The aim is to find the share of P replaced by Ge at which the distance to the site's neighbours of AlBP2 (C2/m) equals 2.035 Å to within 0.001 Å. Calculations were performed with PET-OMAD-S in UPET 0.3.1. Within this data set, the setting takes the values 0, 6.25, 12.5 and 25 % only.

The first run, at 6.25 %, gives 2.030 Å.

Since the result falls short of the target and one run does not indicate the direction, a second calculation was made at 25 %. It yields 2.035 Å. This value lies within the tolerance of the target, and the search stops here.